**Finding a crystal with a given Young's modulus among crystals that contain magnesium**

Among 8 crystals that contain magnesium, the one with a Young's modulus of 52.64 GPa is to be found, to within 5.00 GPa. The candidates are calculated one at a time in SIESTA 5.4.2 with PBE.

From earlier calculations, the volume per atom is already available for every candidate. These values are shown below.

```
candidate             volume per atom (Å³)
Ba2MgWO6 (Fm-3m)                      13.8
Mg2Ge (antifluorite)                  22.4
Mg2Si (antifluorite)                  21.7
Mg3GaP (Pm-3m)                        23.6
MgZn2CdS4 (P3m1)                      22.7
MgGeN2 (R3m)                          12.6
Li5Mg3 (Cmmm)                         20.2
Mg4TeSe3 (P-43m)                      29.3
```

Among crystals that contain magnesium, a larger volume per atom has mostly been found together with a lower Young's modulus in earlier results. The search is guided by this rule. The calculation is first made for Mg4TeSe3, giving 39.94 GPa. The value is too low. The next candidate is therefore Mg3GaP, whose volume per atom of 23.6 Å³ is smaller, and 49.42 GPa is found for it. With this crystal the target is reached, so no further candidates need to be calculated.